The aim is to find the share of Zr replaced by Sc at which ZrN (rock salt) has a lattice parameter c of 4.5364 Å, within 0.0040 Å. The runs use PET-OMat-S in UPET. The possible settings are 0, 33.3, 66.7 and 100 %. Values between them were not calculated.

A first calculation at 33.3 % yields 4.5623 Å. The value is above the target. The direction is not yet known, so a second run follows at 100 %. The result is 4.5183 Å.

The last two runs define a straight line. It meets the target at about 73 %. The next run is at 66.7 %, the nearest setting. The result is 4.5348 Å. The result lies within the tolerance. No further runs were needed.